### A target mean nearest-neighbour distance among crystals of space group Pmmn that contain sulfur

Which of these 10 crystals of space group Pmmn that contain sulfur has a mean nearest-neighbour distance of 2.746 Å, within 0.009 Å? We calculate the mean nearest-neighbour distance one candidate at a time with r2SCAN in VASP.

For all candidates the mean atomic mass is known in advance:

| candidate | mean atomic mass (u) |
|---|---|
| ZrTiS4 | 44.56 |
| SnPbTeS | 121.39 |
| Mg2SeS | 39.91 |
| Zn2SeS | 60.45 |
| Cd2SeS | 83.96 |
| HgTe4S | 123.84 |
| ZrHfS4 | 66.33 |
| CdZnS2 | 60.48 |
| MgPbS2 | 73.91 |
| Hg2SeS | 128.05 |

We can use what is known for crystals of space group Pmmn that contain sulfur. In earlier results, those with a higher mean atomic mass mostly had a larger mean nearest-neighbour distance, so that is how we pick.

First up is ZrHfS4, which gives 2.526 Å. That is too low, so the next pick has a higher mean atomic mass: SnPbTeS, at 121.39 u. It gives 2.978 Å. A linear estimate through the last two points suggests a mean atomic mass near 93.13 u. Cd2SeS, with 83.96 u, is the nearest candidate left, and it gives 2.745 Å. The search stops with this crystal, since it is the one we were looking for.